We search 13 crystals of three elements for one with an elastic constant C12 of 73.64 GPa to within 5.00 GPa. Candidates are calculated one after another using PET-OMAD-S in UPET. The volume per atom of each candidate is known from earlier calculations and is listed in the following table.

| candidate | volume per atom (Å³) |
|---|---|
| Ca4P2O (I4/mmm) | 21.1 |
| Al2GaSb3 (I-4m2) | 28.9 |
| GeSn2Pb (P3m1) | 33.1 |
| Al6BiSb5 (P-4m2) | 29.6 |
| RbTlO2 (R-3m) | 16.6 |
| SiSn3S8 (R-3m) | 21.6 |
| LiCoO2 (R-3m) | 7.9 |
| GaCu3N (Pm-3m) | 12.0 |
| TaAlRu2 (Heusler) | 14.3 |
| Na2PdC2 (P-3m1) | 18.0 |
| Zr2HfN3 (P-3m1) | 11.6 |
| Ti4SeS7 (R3m) | 18.8 |
| TaZnSb2 (R3m) | 28.8 |

The choice of the next candidate follows a tendency seen in earlier results for crystals of three elements, where a larger volume per atom mostly goes with a lower elastic constant C12.

The search begins with Ca4P2O. Its elastic constant C12 is 25.65 GPa.

Because this is too low, the search moves to GaCu3N, a crystal with a smaller volume per atom of 12.0 Å³. Its result is 100.27 GPa.

The last two results define a straight line that reaches the target at a volume per atom of about 15.2 Å³. The nearest candidate still available is TaAlRu2, with 14.3 Å³, and its result is 147.13 GPa.

The result for TaAlRu2 moved away from the target, against the rule of thumb, so the volume per atom is not all that counts. The search continues. Since the result is too high, the next candidate should have a larger volume per atom. We choose Ti4SeS7, with 18.8 Å³, and obtain 30.68 GPa.

A linear estimate from the last two results places the target near a volume per atom of 17.1 Å³. The closest remaining candidate is RbTlO2 (16.6 Å³), which yields 75.79 GPa.

This crystal is therefore the one that was sought, and the search ends after five runs.